The task is to find which of 8 films that contain ruthenium has a net spin moment per atom of 1.89 μB, to within 0.05 μB. Calculations with PBEsol in SIESTA give the net spin moment per atom of one candidate at a time. A prior relaxation with PBE supplies the crystal structures for these calculations.

The table below collects the density of states near the Fermi level of every candidate, taken from earlier calculations.

```
candidate,crystal structure,film,DOS within 0.2 eV of the Fermi level (states/eV per atom)
CoRu(10-10),P-3m1,6.9 Å,1.337
Fe2Ni2Ru(0001),–,"8 Å, Ru at the surface",1.107
Fe2Ru(100),Fmmm,4.3 Å,1.686
CoNiRu(11-20),P3m1,3.9 Å,1.694
Fe2NiRu(110),P4/mmm,8.4 Å,1.407
Na2CoRuO4(010),C2/m,7.6 Å,0.505
FeCoRu(001),–,"12 Å, Ru at the surface",1.429
Al2CoPtRu2(110),P4mm,8.2 Å,1.016
```

The search draws on a trend among films that contain ruthenium: in earlier results, those with a higher density of states near the Fermi level mostly show a larger net spin moment per atom.

1. The first candidate is Fe2NiRu(110), and its net spin moment per atom is 1.74 μB.
2. The result falls short of the target. We turn to a crystal with a higher density of states near the Fermi level, Fe2Ru(100) with 1.686 states/eV per atom, and obtain 1.86 μB.

This meets the target of 1.89 μB, so this crystal is the one sought.